At which pressure does the lattice parameter c of CoPt3Si3Ge (Pm) come to 5.989 Å, within 0.004 Å? We determine this with PBE in VASP. Only the settings 0, 2, 4 and 8 GPa are open to calculation.

At 0 GPa, the first run yields 6.011 Å. The current result is too high. It is known that pressure usually shortens the lattice parameters. The search accordingly steps to 4 GPa, where the value becomes 5.967 Å. A straight line through the two latest results crosses the target near 2.0 GPa. We therefore calculate at 2 GPa, the nearest setting, and get 5.988 Å. The result meets the target within the tolerance, and the search stops after three runs.